We search for the biaxial strain in the (010) plane that brings the in-plane stress of K2HBrO (P2_1/m) to −0.31 GPa within 0.06 GPa, using vdW-DF-cx in SIESTA 5.4.2. Runs are available at -1.6, -0.8, +0.8 and +1.6 % and at no other setting.

The search begins at +0.8 %, which gives 0.27 GPa. It is known that more stretching needs more tensile stress. As the present result is too high, the search continues with −1.6 % and finds −0.59 GPa. From the last two runs, a linear estimate puts the target at about −0.82 %. The run at −0.8 %, the nearest available setting, returns −0.29 GPa. This falls inside the tolerance, and no further run is needed.